We search among 16 crystals that contain nitrogen for one with an elastic constant C11 of 320 GPa within 10 GPa, computing one candidate after the other with PBEsol in VASP. For each candidate, the table gives the formation energy known from earlier calculations.

```
candidate,structure,formation energy (eV/atom)
Ga3AsN2,I-4m2,-0.250
Hf3InN4,Pm-3m,-1.310
ZrTiVN3,I4mm,-1.622
Zr2HfN3,I4/mmm,-1.976
ScAl2InN4,P3m1,-1.110
ZrNb2MoN4,P-3m1,-1.122
Ga4AsPN2,P-42m,-0.208
Si4GePbN8,F-43m,-0.614
Y2GaN3,I4/mmm,-1.174
Zr3CN,R-3,-1.150
HfTi2N2O,I4mm,-2.130
ZnSiN2,P3m1,-0.610
YSc2AlN4,P4/mmm,-1.709
Sc3InN,Pm-3m,-1.240
Ta2MoN3,P-6,-0.992
La3AlN,Pm-3m,-0.812
```

Earlier results on crystals that contain nitrogen guide the search. In that group, crystals whose formation energy is higher mostly have a lower elastic constant C11.

First we compute Hf3InN4 and find an elastic constant C11 of 489 GPa.

That is too high, so we take a crystal with a higher formation energy: ZnSiN2, with −0.610 eV/atom. It gives 320 GPa.

With this the target 320 GPa is reached, and this crystal is our answer. The search uses two runs.